Which of 13 crystals that contain nitrogen has a density of 9.8 g/cm³ (tolerance 0.3 g/cm³)? Candidates are evaluated sequentially with PET-MAD-S 1.6 in UPET.

The mean atomic mass of each candidate is known beforehand and listed below.

\begin{tabular}{lrr}
\hline
candidate & structure & mean atomic mass (u) \\
\hline
Al5C3N & P6\_3mc & 20.5 \\
ZrHfCN & R3m & 73.9 \\
Ti2MoN3 & I4/mmm & 39.0 \\
Ca2InN & Cmcm & 52.2 \\
Mg2SbN3 & Cmc2\_1 & 35.4 \\
ZrHf3Nb4N8 & P-6m2 & 69.4 \\
HfTaN2 & P6\_3/mmc & 96.9 \\
Ti5SiN8 & R-3m & 27.1 \\
ScInBiN3 & I4mm & 68.5 \\
ScTi2N3 & Immm & 30.5 \\
Mg4Si2GeSnN8 & P1 & 28.5 \\
ZrHfCN & C2/m & 73.9 \\
MgGa2GeN4 & I-4 & 36.6 \\
\hline
\end{tabular}

Previous results for crystals that contain nitrogen establish a tendency for the density to be higher where the mean atomic mass is higher. The search makes use of this. The first candidate, HfTaN2, gives a density of 14.5 g/cm³. Since the result is too high, the next candidate has a lower mean atomic mass. ScInBiN3, with 68.5 u, gives 8.3 g/cm³. The value falls short of the target. ZrHfCN (R3m), whose mean atomic mass is higher at 73.9 u, is calculated next. It gives 9.9 g/cm³. As this result lies within tolerance of the target value, this crystal is the one sought.